Among 12 crystals of space group I-42m, one with a formation energy of −1.24 eV/atom (tolerance 0.10 eV/atom) is sought. Each candidate is calculated in turn at the PBE level in VASP. Values of mean nearest-neighbour distance for each candidate, from earlier calculations, are listed below.

```
candidate      mean nearest-neighbour distance (Å)
CoCu2SiO4                                   1.8111
Ga4As3P                                     2.4322
LuYAl2O6                                    1.9672
Rb3VSe4                                     2.7214
InAgSn2O6                                   2.1409
La4Mn2FeCoSn4                               2.8615
LaLuSc2O6                                   2.1320
Mg4SnPbP4                                   2.7059
TaGeSn2O8                                   1.9796
ZrHf2SnO8                                   2.0445
Zn2InAgSe4                                  2.5395
Zr2HfGeO8                                   1.9601
```

Among crystals of space group I-42m, a larger mean nearest-neighbour distance has mostly been found together with a higher formation energy in earlier results. This trend is used to select candidates.

1. First run: Mg4SnPbP4, with a formation energy of −0.25 eV/atom.
2. Since the value is above the target, Ga4As3P is chosen next for its smaller mean nearest-neighbour distance of 2.4322 Å. It yields −0.36 eV/atom.
3. Above target. Next is InAgSn2O6, with a smaller mean nearest-neighbour distance (2.1409 Å). Result: −1.18 eV/atom.

The result matches the target, which identifies this crystal as the one sought and ends the search.